Here the question is at which biaxial strain in the (11-20) plane the strain normal to the plane of In2AsP (R3m) comes to 1.9 % (within 0.2 %). Calculations with PBE in VASP provide the answer. Runs are available at -2.4, -1.2, +1.2 and +2.4 % and at no other settings.

At +2.4 %, the starting point, the result is −1.4 %. The value so far is too low. Since a crystal that is stretched in a plane usually gets thinner across it, the next run moved to +1.2 %, which gave −0.8 %. The direction was right, but the step was too small. A run at −1.2 % gives 0.9 %. From a straight line through the last pair of results, the target should be reached near −2.6 %. The nearest setting available to us is −2.4 %, and it yields 1.8 %. The value 1.8 % at −2.4 % is close enough to 1.9 %, which completes the search in four runs.

All of the runs described above are summarised in the following table, in chronological order.

```
strain (%),normal strain (%)
2.4,-1.4
1.2,-0.8
-1.2,0.9
-2.4,1.8
```